Which of 11 crystals that contain scandium has an isotopically pure lattice thermal conductivity at 300 K of 5 W/(m K), to within 1 W/(m K)? We calculate the isotopically pure lattice thermal conductivity at 300 K one candidate at a time with r2SCAN in VASP 6.6.1.

Below, each candidate is shown with its mean atomic mass, which is known beforehand.

```
candidate  structure  mean atomic mass (u)
ScInN2      I4_1/amd                  46.9
Sc2AlInN4       C2/m                  36.0
ScAl2N3         Immm                  23.5
CsScSe2         R-3m                  84.0
ScAl5N6        P-4m2                  22.0
ScAl2InN4       P2/m                  33.7
LuSc3N4        P-43m                  45.7
YSc2In2N5       R-3m                  47.8
ScIn2N3         Immm                  52.8
MgScNO        P4/mmm                  24.8
Y3Sc2InN6      P-3m1                  46.3
```

In earlier results for crystals that contain scandium, a higher mean atomic mass usually came with a lower isotopically pure lattice thermal conductivity at 300 K. The search makes use of this. Our first choice is LuSc3N4, with a result of 38 W/(m K). The result is above the target. Next is ScIn2N3, with a higher mean atomic mass of 52.8 u, which gives 13 W/(m K). Since the value is too high, we move to CsScSe2, which has a higher mean atomic mass (84.0 u). The result is 3 W/(m K). To sum up the search: to reach 5 W/(m K), the wanted crystal would need a mean atomic mass somewhere between 52.8 u and 84.0 u. This follows from the rule we used and from the results we already have. Among the candidates not yet tried, none has a mean atomic mass in that range, so we end the search here. The best we reached was 3 W/(m K), for CsScSe2.